Identification of a crystal with a prescribed density of states near the Fermi level among crystals of space group Immm that contain nitrogen

The task is to identify which of 13 crystals of space group Immm that contain nitrogen has a density of states near the Fermi level of 0.30 states/eV per atom within 0.01 states/eV per atom. Candidates are calculated one after another with PBEsol, using Quantum ESPRESSO. For each candidate, the volume per atom has been obtained in earlier calculations. These values are collected in the table below.

```
candidate   volume per atom (Å³)
Ti2VCN2                      9.2
Hf3C2N                      12.0
Ti3Nb2N5                     9.8
Zr2Hf2TiN5                  11.2
Ti2NbCN2                     9.9
Zr2HfTi2N5                  10.8
HfNb4N5                     10.7
Nb3CN2                      10.7
TaNb2CN2                    10.7
Zr4HfN5                     11.7
Ti2NbN3                      9.7
HfTi2N3                     10.1
Ti4VCN4                      9.2
```

The choice of the next candidate was guided by earlier results for crystals of space group Immm that contain nitrogen, according to which the density of states near the Fermi level mostly falls as the volume per atom rises.

1. For Nb3CN2, the first candidate, the density of states near the Fermi level is calculated to be 0.41 states/eV per atom.
2. This result is too high, so a crystal with a larger volume per atom is taken next: Zr4HfN5, with a volume per atom of 11.7 Å³. It gives 0.30 states/eV per atom.

This crystal is thus the one sought, and no further candidates were calculated. In total, two runs were made.